The task is to find which of 15 crystals of space group P3m1 has an elastic constant C12 of 55 GPa, within 1 GPa. The elastic constant C12 is calculated for one candidate at a time with PBEsol in VASP 6.6.1.

Earlier calculations provide the mean nearest-neighbour distance for the candidates as follows.

| candidate | mean nearest-neighbour distance (Å) |
|---|---|
| MgHgTeSe | 2.65 |
| ScGaSb2 | 2.70 |
| Zn3TeS2 | 2.36 |
| In3SbPN | 2.40 |
| YZnAgP2 | 2.54 |
| CuSbS2 | 2.38 |
| Al5BSb6 | 2.57 |
| TaV2CN2 | 2.09 |
| BaSrHgAs2 | 2.99 |
| InAgSe2 | 2.58 |
| Ag2ICl | 2.62 |
| Al3AsN2 | 1.99 |
| MgCd2Se3 | 2.60 |
| ScAgS2 | 2.48 |
| CaMg2AsP | 2.68 |

Earlier results for crystals of space group P3m1 show that those with a larger mean nearest-neighbour distance mostly have a lower elastic constant C12. The search uses this to choose the next candidate.

1. The search starts with Al5BSb6, which gives 38 GPa.
2. Since the value is below the target, a crystal with a smaller mean nearest-neighbour distance is chosen next. This is ScAgS2, at 2.48 Å, and it gives 54 GPa.

With this value inside the tolerance, the crystal is the one sought, and the workflow finishes after two runs.